# Setting biaxial strain in the (001) plane for a target mean nearest-neighbour distance in InP (zinc blende)

The question is at which biaxial strain in the (001) plane the mean nearest-neighbour distance of InP (zinc blende) reaches 2.599 Å, within 0.001 Å. Calculations with PBE in Quantum ESPRESSO 7.5 answer it. Runs are available only at the following settings: -1, 0, +1 and +2 %.

At 0 % the result is 2.583 Å. The value so far is too low. It is known that stretching a crystal usually moves its atoms apart. The next setting is chosen on the side this points to. That setting is +1 %. It gives 2.591 Å. The last two runs define a straight line. It meets the target at about +2.0 %. At +2 %, the nearest setting, the value is 2.599 Å. This is close enough to the target. No further runs are needed.